The aim is to find the pressure at which the lattice parameter c of AlN (wurtzite) reaches 4.9839 Å, within 0.0040 Å. Calculations with PBEsol in GPAW 26.7.0 are used to answer this. Runs can be performed at 0, 2, 4 and 8 GPa, and at no settings in between.

The first run, at 0 GPa, gives 4.9957 Å. At this point the result is too high. It is known that pressure usually shortens the lattice parameters. This points the search toward 2 GPa, where the value is 4.9772 Å. Both neighbouring settings, 0 GPa and 2 GPa, miss the tolerance, although the target of 4.9839 Å lies between their results. The search therefore reports 2 GPa as the closest, with 4.9772 Å. Interpolating linearly between the two results gives an estimate of about 1.3 GPa.